The task is to pick out, among 9 crystals of four elements, one with a Young's modulus of 206.00 GPa, within 9.00 GPa. Each candidate is calculated in turn with PET-OMAD-S in UPET 0.3.1.

Each candidate's mean nearest-neighbour distance has been calculated before, and those values are collected below.

```
candidate   structure  mean nearest-neighbour distance (Å)
Zn3CdTeS3        P3m1                               2.3859
Sc3GaInN5        Imm2                               2.1829
Ti2NiPtGe2      P-4m2                               2.4686
GaInAsP         P-4m2                               2.4679
Zn2InAgSe4      I-42m                               2.4911
YSc3InN5         I4mm                               2.2286
Ba2NbInO6      P4/mmm                               2.1788
AlGaIn2Sb4      P-42m                               2.7067
ScTa2NbRe2         Cm                               2.7718
```

The choice is guided by a trend seen in earlier results for crystals of four elements: those with a larger mean nearest-neighbour distance mostly have a lower Young's modulus.

The calculation begins with Zn2InAgSe4 and returns 56.87 GPa.

That is too low, so the next candidate should have a smaller mean nearest-neighbour distance: Ba2NbInO6, with 2.1788 Å. It gives 202.90 GPa.

That is within the tolerance, so this crystal is the one the search was looking for, found after two runs.